Tuning the effective electron mass of ZrHf2TiO8 (Pmm2) by biaxial strain in the (001) plane

For ZrHf2TiO8 (Pmm2), the biaxial strain in the (001) plane that gives an effective electron mass of 1.169 mₑ, within 0.005 mₑ, is sought with PBEsol calculations in CP2K. The search is limited to runs at -2, -1, 0, +1 and +2 %.

Run one: −1 %, with 1.240 mₑ. The value exceeds the target, and the right direction is not yet clear. At 0 %, the result is 1.215 mₑ. A linear estimate from the last two runs puts the target near +1.8 %. The closest setting, +2 %, yields 1.166 mₑ. That meets the target of 1.169 mₑ within tolerance. The search stops here, after three runs.